The question was at which shear strain between [100] and [001] the onset of strong absorption of BaTiO3 (P4mm) reached 3.185 eV, within 0.009 eV. I answered it with calculations using r2SCAN in VASP 6.6.1. The calculations could only be run at 0, +1.8, +3.6 and +5.4 %.

The first run, at +3.6 %, gave 3.309 eV. Too high, and one point was not enough to know the direction. A second run at 0 % gave 3.179 eV. Since that was close enough to 3.185 eV, no further runs were needed.